The aim is to find which of 9 crystals of space group R3m has a maximum zone-centre phonon frequency without LO shift of 590 cm⁻¹, within 20 cm⁻¹. The maximum zone-centre phonon frequency without LO shift is calculated with SevenNet-l3i5 in SevenNet 0.13.0, one candidate at a time.

Each candidate's mean atomic mass is already available, as listed below.

```
candidate    mean atomic mass (u)
InAg2AuPd                     127
GaHgSbS                       106
In2NiCu2Ag3                    92
AlGa2In2As5                    77
TiZnSeC                        51
Ga5AsP4                        55
BaCeO2F2                       58
GaInFeO4                       43
Cs2SnI3Cl3                     97
```

In crystals of space group R3m, earlier results link a higher mean atomic mass mostly to a lower maximum zone-centre phonon frequency without LO shift. This trend guides which candidate comes next.

First, Ga5AsP4 is calculated: 341 cm⁻¹.

The result is too low. Next is GaInFeO4, whose mean atomic mass is lower (43 u), giving 576 cm⁻¹.

With the target of 590 cm⁻¹ met within tolerance, this crystal ends the search. In total, two runs were made.